# Screening crystals of space group I4_1/amd by formation energy

The question is which of 10 crystals of space group I4_1/amd has a formation energy of -2.429 eV/atom, within 0.080 eV/atom. The formation energy is calculated with PBEsol in VASP 6.6.1, one candidate at a time. The table below lists the mean nearest-neighbour distance of each candidate. These values come from earlier calculations.

```
candidate  mean nearest-neighbour distance (Å)
SnSiO4                                    1.71
ZrSiSe4                                   2.36
CsReS4                                    2.39
CrB                                       1.95
ZrSiO4                                    1.72
NaMo2O4                                   2.09
ZrHfN2                                    2.23
CaCrO4                                    1.77
YAsO4                                     1.81
ZrSiS4                                    2.21
```

The choice of candidate relies on earlier results for crystals of space group I4_1/amd. In those results, the formation energy is mostly higher where the mean nearest-neighbour distance is larger.

The first crystal tried is ZrSiS4, with a formation energy of -1.070 eV/atom. The value exceeds the target. The search moves to a smaller mean nearest-neighbour distance. YAsO4 has 1.81 Å and gives -2.477 eV/atom. This crystal reaches -2.429 eV/atom within the tolerance. The search stops here.